The uniaxial stress of InFeCo2 (Heusler) and the strain along [111] under uniaxial stress needed to hit the target

To see where the uniaxial stress of InFeCo2 (Heusler) comes to 1.9 GPa within 0.5 GPa, I varied the strain along [111] under uniaxial stress and calculated each case with PET-OMat-S in UPET. Any run I do has to be at one of -2, -1, +1 and +2 %, as no other settings are possible.

I started at -1 % and got -2.4 GPa. The value so far was too low. Since more stretching needs more tensile stress, I knew which side to go to, and the next run at +2 % gave 3.9 GPa. A linear estimate from the two latest runs gives about +1.0 %. The nearest available setting is +1 %, and there the result was 2.1 GPa. This meets the target of 1.9 GPa within the tolerance, and I ended the search after three runs.